Which of 10 crystals of four elements has a lattice thermal conductivity at 300 K of 5.86 W/(m K), within 0.70 W/(m K)? Candidates are calculated one at a time with PET-OMAD-S in UPET. The following transverse speeds of sound come from earlier calculations on the candidates.

| candidate | structure | transverse speed of sound (km/s) |
|---|---|---|
| AlTlAsP | R3m | 2.28 |
| Mg2ZnCd2Te5 | R3m | 1.62 |
| ScGaInN3 | P3m1 | 3.71 |
| AlGa2In2As5 | R3m | 2.42 |
| ZnCdTeSe | Pmm2 | 1.79 |
| MgZnAl4O8 | F-43m | 5.04 |
| AlGa3InP5 | R3m | 3.17 |
| Al2InBiP2 | Cm | 2.44 |
| YSc3InN5 | R3m | 4.67 |
| MgAg2SnSe4 | I-42m | 1.64 |

The choice is guided by earlier results for crystals of four elements: a higher transverse speed of sound there mostly comes with a higher lattice thermal conductivity at 300 K.

The first candidate is AlGa2In2As5, with a lattice thermal conductivity at 300 K of 12.86 W/(m K). Next, with a lower transverse speed of sound: Mg2ZnCd2Te5 (1.62 km/s), giving 4.29 W/(m K). A straight line through the last two results puts the target at a transverse speed of sound of about 1.77 km/s. Of the remaining candidates, ZnCdTeSe comes nearest (1.79 km/s) and gives 5.37 W/(m K). This crystal is the one sought, and the search ends.